Looking among crystals of space group I4/mmm for one with a given effective electron mass

Which of these 12 crystals of space group I4/mmm has an effective electron mass of 0.46 mₑ, give or take 0.02 mₑ? One candidate at a time, PBE calculations in CP2K 2026.2 answer that.

For each candidate, the band gap is available from earlier calculations:

\begin{tabular}{lr}
\hline
candidate & band gap (eV) \\
\hline
Na2NiO2 & 1.08 \\
Na2HgO2 & 1.66 \\
Na2HgSe2 & 1.00 \\
Na2HgS2 & 1.50 \\
Na2Li3F5 & 6.75 \\
KCuO & 1.32 \\
YSc2GaN4 & 0.54 \\
Sc2AlInN4 & 0.86 \\
Lu2MgO4 & 3.08 \\
CdPb2F6 & 3.37 \\
NaLi2F3 & 7.31 \\
Sr3Ti2O7 & 1.84 \\
\hline
\end{tabular}

Earlier results for crystals of space group I4/mmm show that those with a larger band gap mostly have a larger effective electron mass, which helps guide the choice.

I began with Na2Li3F5 and got an effective electron mass of 0.75 mₑ. That is too high, so a crystal with a smaller band gap comes next: CdPb2F6, whose band gap is 3.37 eV. It gives 0.45 mₑ. So CdPb2F6 does it, giving 0.45 mₑ, after two runs.